**Screening of crystals that contain indium for a target mean nearest-neighbour distance**

Among 9 crystals that contain indium, we seek a crystal whose mean nearest-neighbour distance equals 2.7094 Å to within 0.0200 Å. Candidates are calculated one after the other with PBEsol, using VASP 6.6.1. The mean atomic mass of each candidate is already known and is listed in the following table.

| candidate | structure | mean atomic mass (u) |
|---|---|---|
| Al2GaIn3Sb3As3 | Pmm2 | 88.18 |
| AlGaIn2B2As6 | Cm | 66.46 |
| BaMgIn3 | I-4m2 | 101.22 |
| In2AgAu | Pmma | 133.62 |
| ScInAg2S4 | P222_1 | 62.97 |
| In3NiPd | P3m1 | 101.91 |
| AlGaInSb3 | P1 | 96.13 |
| Ga2InP3 | R3 | 57.86 |
| Ga3In2P5 | R3m | 59.37 |

For crystals that contain indium, previous calculations indicate that the mean nearest-neighbour distance is mostly larger where the mean atomic mass is higher. The candidates are selected on this basis. The first calculation, for Ga2InP3, yields a mean nearest-neighbour distance of 2.3822 Å. The value lies below the target. Choosing a higher mean atomic mass, the next candidate is AlGaInSb3 at 96.13 u, giving 2.6876 Å. By a linear estimate, the target corresponds to a mean atomic mass of about 98.86 u. The candidate nearest to this, BaMgIn3 at 101.22 u, yields 3.0389 Å. No match was found. The mean atomic mass of the wanted crystal should fall between 96.13 u and 101.22 u, judging by the results so far and the guiding rule, and no candidate left untried lies in that interval. Among the crystals computed in three runs, AlGaInSb3 came closest, with 2.6876 Å.